Of 15 crystals of three elements, one is sought whose Debye temperature is 248.2 K, within 20.0 K. Runs use PBEsol in VASP 6.6.1, one candidate after another. The mean nearest-neighbour distance of every candidate is already known from earlier calculations. The values are these.

```
candidate,mean nearest-neighbour distance (Å)
Lu2ZrB6 (R-3m),2.0751
LaPd2Pb (P4/mmm),3.0351
AlIn3Sb4 (Pmm2),2.7457
HfCo2Si (P4/mmm),2.4590
HfRhBi (half-Heusler),2.7432
Al2PN (P-4m2),2.0581
Ta5NbN6 (P-62m),2.0783
Ca2NCl (R-3m),2.5461
MnCoNi6 (P4/mmm),2.4483
In2Ni3Ag (P6/mmm),2.5841
HfTaC2 (P4/mmm),2.2505
AgPtMo2 (Pmm2),2.7115
ScBN2 (P4/mmm),2.0861
HfSiO4 (I4_1/amd),1.7104
TaMoN (R3m),2.1355
```

For crystals of three elements, earlier results link a larger mean nearest-neighbour distance with a lower Debye temperature in most cases. That trend steers the choice of candidate.

LaPd2Pb is calculated first and gives 164.9 K. The result falls short. Choosing a smaller mean nearest-neighbour distance leads to AlIn3Sb4 (2.7457 Å), which gives 209.5 K. A straight line through the two latest results meets the target at a mean nearest-neighbour distance of about 2.4946 Å. HfCo2Si (2.4590 Å) is the nearest still untried, and it gives 391.9 K. On a linear estimate the target needs a mean nearest-neighbour distance of about 2.6849 Å. Among the remaining candidates, AgPtMo2 is closest at 2.7115 Å. Its result is 366.1 K. Too high. The next candidate should have a larger mean nearest-neighbour distance, so HfRhBi (2.7432 Å) is tried. It gives 252.0 K. This is the crystal in question, and the search ends.